Search over 8 crystals of four elements for a shear modulus of 193.3 GPa, within 4.0 GPa. Method: MACE-MPA-0. Program: MACE 0.3.16. One candidate per run.

From earlier calculations, the candidates have the following values of volume per atom.

\begin{tabular}{lrr}
\hline
candidate & structure & volume per atom (Å³) \\
\hline
Al7Ir3WMo & P312 & 14.68 \\
LiInPb2O6 & P-31m & 13.52 \\
Mg3Zn2CdO6 & Pm & 12.99 \\
TiTaWC3 & Imm2 & 10.56 \\
ZnSn2PbO6 & R3 & 13.09 \\
MgCdSn2O6 & R3 & 12.51 \\
MgZnPb2Sb4 & I-4 & 34.86 \\
Ta6AlSiC4 & P-6m2 & 12.93 \\
\hline
\end{tabular}

For crystals of four elements, earlier results indicate that the shear modulus is mostly lower where the volume per atom is larger. The search uses this to decide which candidate to try.

First candidate: LiInPb2O6, with 52.3 GPa.

The result is below the target. TiTaWC3 has a smaller volume per atom (10.56 Å³) and is tried next. It gives 193.8 GPa.

This crystal meets the target. Done.